### Which strain along a shortest lattice vector under uniaxial stress gives Sb2S3 (single layer) the wanted electron affinity

The electron affinity of Sb2S3 (single layer) should come to 5.23 eV, within 0.02 eV. The question is which strain along a shortest lattice vector under uniaxial stress achieves this, and HSE06@PBE calculations in GPAW 26.7.0 settle it. The geometries used here were relaxed in advance with PBEsol. Runs were possible at a fixed set of values, namely 0, +1.2, +2.4 and +4.8 %.

A first run at +2.4 % returns 5.03 eV.

The value is too low. One run cannot tell us the direction, so we try 0 % next. The result is 4.86 eV.

Drawing a straight line through the last two results points to about +5.2 %. The closest setting we can use is +4.8 %. It gives 5.23 eV.

It lies within the tolerance of the target. No further run is needed.

The runs are gathered in the table that follows. Their order matches the order in which they were made.

\begin{tabular}{lr}
\hline
strain (\%) & electron affinity (eV) \\
\hline
2.4 & 5.03 \\
0 & 4.86 \\
4.8 & 5.23 \\
\hline
\end{tabular}